The question addressed here is at which share of Sc replaced by Ga the lattice parameter a of Sc3AlO6 (R3) equals 5.16 Å to within 0.01 Å. Calculations with PBE in ABINIT are used to answer it. The available runs are restricted to the settings 0, 33.3, 66.7 and 100 %.

A first calculation at 0 % gives 5.23 Å. Because the initial run was made at the extreme setting and its value was too high, the search could continue in one direction only. At 66.7 % the value is 5.07 Å. From the last two runs, a linear estimate puts the target at approximately 29 %. The next run is therefore at 33.3 %, the nearest setting available, and gives 5.16 Å. At 33.3 % the result is 5.16 Å, which meets the target of 5.16 Å. The search took three runs.